Finding the biaxial strain in the (010) plane at which Al2Ga2InSb5 (Cm) reaches a target volume per atom

This search varies the biaxial strain in the (010) plane for Al2Ga2InSb5 (Cm) until its volume per atom comes within 0.060 Å³ of 32.019 Å³. Each run uses PBE in VASP. Runs are possible only at 0, +0.8, +1.6 and +2.4 %.

A run at 0 % opens the search with 31.295 Å³. Because stretching a crystal usually gives it more volume, a value that is too low calls for a step toward +1.6 %. That run yields 32.033 Å³. The value falls within the tolerance. No further run is needed.